### Searching among crystals of space group R-3 that contain chlorine for a chosen volume per atom

The aim is to find which of 10 crystals of space group R-3 that contain chlorine has a volume per atom of 39.609 Å³, within 0.600 Å³. The volume per atom is calculated with PBEsol in VASP, one candidate at a time.

The following table lists the candidates together with their known mean atomic mass.

| candidate | mean atomic mass (u) |
|---|---|
| SICl | 65 |
| IClO | 59 |
| LiNbCl6 | 39 |
| CdPtCl6 | 65 |
| NaMnCl3 | 37 |
| TiZnCl6 | 41 |
| LiMnCl3 | 34 |
| LiAsCl6 | 37 |
| SeICl | 80 |
| LiBiCl6 | 54 |

The search is guided by a trend seen in earlier results for crystals of space group R-3 that contain chlorine, where a higher mean atomic mass mostly comes with a larger volume per atom.

1. The search starts with CdPtCl6. Its calculated volume per atom is 22.415 Å³.
2. As the result falls short of the target, we turn to a crystal with a higher mean atomic mass, namely SeICl (80 u), which yields 39.865 Å³.

The result falls within the tolerance, so this crystal is the one sought, found after two runs.